Goal: find the share of P replaced by As that gives MgP4 (P2_1/c) a volume per atom of 20.059 Å³, to within 0.100 Å³. Method: PET-OMat-S in UPET. The setting is limited to a fixed set. It can take 0, 12.5, 50, 75 and 100 %, and nothing in between.

The search begins at 12.5 %, where the value is 20.354 Å³. Too high. With one point the direction is unclear. A second run at 75 % gives 23.002 Å³. From the last two runs, a linear estimate gives about 6 %. The closest setting we can use is 0 %. This gives 19.821 Å³. No setting meets the target. 0 % and 12.5 % are neighbours, and 20.059 Å³ lies between their results. Neither result is within the tolerance. The closest is 0 %, with 19.821 Å³. A straight line between the two results reaches 20.059 Å³ at about 6 %.